Finding the share of Ta replaced by W that gives TaB2 (P6/mmm) the wanted Young's modulus

At which share of Ta replaced by W does the Young's modulus of TaB2 (P6/mmm) come to 410 GPa, within 10 GPa? Calculations with MACE-MPA-0 in MACE 0.3.16 answer this. The available settings are limited to 0, 33.3, 66.7 and 100 %, and no runs are possible between or beyond them.

We start at 66.7 %, which gives 377 GPa. The value is too low, and a single run does not indicate the direction. A second run at 0 % therefore follows, and it gives 509 GPa.

Because the target lies between the values found at 0 % and 66.7 %, the setting 33.3 % in between is tried. It gives 448 GPa. The search ends without a setting inside the tolerance. Settings 33.3 % and 66.7 % are neighbours, and their results bracket 410 GPa without either falling within range. Of the two, 66.7 % comes closest with 377 GPa. Interpolating linearly between them puts the target at about 51 %.